**Screening of crystals that contain selenium for a chosen value of the Grüneisen parameter**

The aim is to find, among 12 crystals that contain selenium, one with a Grüneisen parameter of 1.541 to within 0.060. I compute the Grüneisen parameter for one candidate at a time using PBEsol in Quantum ESPRESSO 7.5. For each candidate, earlier calculations provide the Debye temperature, which I list below.

| candidate | structure | elastic Debye temperature (K) |
|---|---|---|
| HgCdSe2 | R3m | 160.8 |
| ZnHgTeSe | Pmm2 | 177.6 |
| Y4Se3S | Pm-3m | 300.9 |
| ZnCdSeS | P3m1 | 238.9 |
| OsSe2 | Pa-3 | 411.6 |
| ZnHgSe2 | P-4m2 | 191.1 |
| Cd3HgSe4 | P-43m | 168.6 |
| Mg2TeSe | Cm | 202.1 |
| Ca4Se3S | Pm-3m | 360.1 |
| Y2SeS | P4/mmm | 323.1 |
| Sr4SeS3 | Pm-3m | 315.7 |
| CdHgTeSe | Pmm2 | 150.3 |

Since earlier results for crystals that contain selenium mostly pair a higher Debye temperature with a larger Grüneisen parameter, I use the Debye temperature to pick which candidate to try.

The first candidate is ZnCdSeS, for which I obtain 0.627. The result falls short of the target. I therefore choose Ca4Se3S, whose Debye temperature is higher at 360.1 K, and obtain 1.506. This crystal is the one sought, as its value is close enough to 1.541 to meet the tolerance.